**Effect of pressure on the mean nearest-neighbour distance of ZrRu3C (Pm-3m)**

To find the pressure that gives ZrRu3C (Pm-3m) a mean nearest-neighbour distance of 2.1902 Å (within 0.0008 Å), we ran a series of r2SCAN calculations in GPAW 26.7.0. Only the settings 0, 2, 4 and 6 GPa can be used here, so any value in between has to be judged from these runs.

Starting at 4 GPa, we obtain 2.1953 Å.

At this point the result is too high. It is known that pressure usually brings the atoms closer together. Following that, the next run uses 6 GPa, and the value there is 2.1904 Å. The target is met at 6 GPa, with 2.1904 Å.